This part concerns Cd4TeSe3 (Cm). Using r2SCAN calculations in VASP 6.6.1, I search for the biaxial strain in the (100) plane at which its density is 5.411 g/cm³, give or take 0.010 g/cm³. My runs are restricted to -1.2, 0, +1.2 and +2.4 %.

I started at -1.2 %, which gives 5.628 g/cm³. The value so far was too high. Since stretching a crystal usually lowers its density, I moved to 0 %, on the side this points to, and obtained 5.552 g/cm³. Fitting a line to the last two runs puts the target at about +2.2 %, so I went to +2.4 % as the nearest setting. It gives 5.407 g/cm³. Since this is within the tolerance, no further runs were needed.